Which biaxial strain in its plane brings TiVTe2Se2 (single layer) to the wanted density of states near the Fermi level?

The task is to find the biaxial strain in its plane that brings the density of states near the Fermi level of TiVTe2Se2 (single layer) to 0.636 states/eV per atom, within 0.006 states/eV per atom. Calculations with LDA in GPAW answer it. These calculations start from structures that we relax beforehand with PBEsol. At present the workflow accepts just the settings -2, -1, 0, +1 and +2 %.

Our first run uses 0 % and returns 0.693 states/eV per atom. Since the value is too high and one point gives no direction, we make a second run at -1 %. It yields 0.726 states/eV per atom.

A straight line through the last two runs reaches the target at about +1.7 %. The nearest available setting is +2 %, and it gives 0.635 states/eV per atom. This is within the tolerance, so the search ends.